Setting strain along [001] under uniaxial stress to obtain a target minimum direct gap for ScTaPb2O6 (Amm2)

This search looked for the strain along [001] under uniaxial stress that brought the minimum direct gap of ScTaPb2O6 (Amm2) to 2.734 eV, with a tolerance of 0.007 eV, using LDA in Quantum ESPRESSO. These calculations started from structures that had already been relaxed with PBEsol. Runs were possible only at the following settings: -1, -0.5, 0, +0.5 and +1 %.

The search began at 0 %, which gave 2.779 eV.

The value was above the target. Since one run gave no direction, a second run followed at −0.5 %, giving 2.746 eV.

The change was in the right direction but too small. A run further on, at −1 %, gave 2.712 eV.

The search ended without a setting that met the tolerance. The target of 2.734 eV lay between the results for the neighbouring settings −1 % and −0.5 %, but neither was close enough. The closer of the two was −0.5 %, with 2.746 eV. A straight line between the two results reached the target at about −0.68 %.